Which of 10 crystals that contain bismuth has a Fermi velocity of 4.913 ×10⁵ m/s, within 0.200 ×10⁵ m/s? We calculate the Fermi velocity one candidate at a time with PBE in GPAW 26.7.0. From earlier calculations we already know the mean nearest-neighbour distance of every candidate. The table collects these values.

| candidate | structure | mean nearest-neighbour distance (Å) |
|---|---|---|
| BiSe | rock salt | 3.0783 |
| MgNiBi | half-Heusler | 2.7127 |
| SnPbBiSb | R3m | 3.1887 |
| ZnSiBiP | R3m | 2.4552 |
| GaIr2Bi | P-6m2 | 2.6445 |
| BiTe | R-3m | 3.2457 |
| BiS | rock salt | 2.9732 |
| AlInBiAs | P3m1 | 2.6774 |
| CoCuSnBi | P3m1 | 2.5905 |
| Li2CuBi | Heusler | 2.8277 |

Earlier results on crystals that contain bismuth guide the search. In that group, crystals whose mean nearest-neighbour distance is larger mostly have a higher Fermi velocity.

The search begins with GaIr2Bi and obtains 6.137 ×10⁵ m/s.

The result exceeds the target. Next comes ZnSiBiP, whose mean nearest-neighbour distance is smaller at 2.4552 Å, and it yields 5.043 ×10⁵ m/s.

This meets the target 4.913 ×10⁵ m/s, so this crystal is the one we look for. The search ends after two runs.